For SiC (zinc blende), the strain along [001] under uniaxial stress required to bring the mean nearest-neighbour distance to 1.893 Å, within 0.001 Å, was established by a series of r2SCAN calculations with VASP. The search is limited to the values -1, 0, +1 and +2 %, at which calculations can be performed.

At 0 %, a value of 1.886 Å was obtained. The value obtained so far was too low. Since stretching a crystal usually moves its atoms apart, the search moved to +1 %, which gave 1.889 Å. Linear estimation from the last two runs gives approximately +2.3 %. The calculation was therefore performed at +2 %, the nearest setting available, and gave 1.893 Å. The target of 1.893 Å is thus met within the tolerance, and the search was concluded after three runs.